# Screening crystals of space group Cm by band gap

The goal is a crystal with a band gap of 2.4 eV, within 0.1 eV. The candidates are 11 crystals of space group Cm. We compute them one after another with PBE0@PBE in GPAW. Before computing these properties, we relaxed each structure with r2SCAN. The following table gives the known mean atomic mass for all candidates.

| candidate | mean atomic mass (u) |
|---|---|
| MgZn7O8 | 38.1 |
| Ge6TeSe5 | 79.9 |
| Si2Sn2SO7 | 36.5 |
| Cd5HgS6 | 79.6 |
| Si5Ge | 35.5 |
| MgCd7O8 | 58.7 |
| AlIn4As4P | 81.7 |
| MgHg7O8 | 97.3 |
| GaAlN2 | 31.2 |
| AlGa3As3P | 61.5 |
| Hf2Si2SO7 | 46.4 |

Earlier results for crystals of space group Cm show that a higher mean atomic mass mostly goes with a smaller band gap. This trend guides the choice of candidates.

We start with Ge6TeSe5, which gives 1.3 eV. The result undershoots. A lower mean atomic mass should help, so we take AlGa3As3P (61.5 u). It returns 2.4 eV. This lies within the tolerance, so this crystal is the one looked for.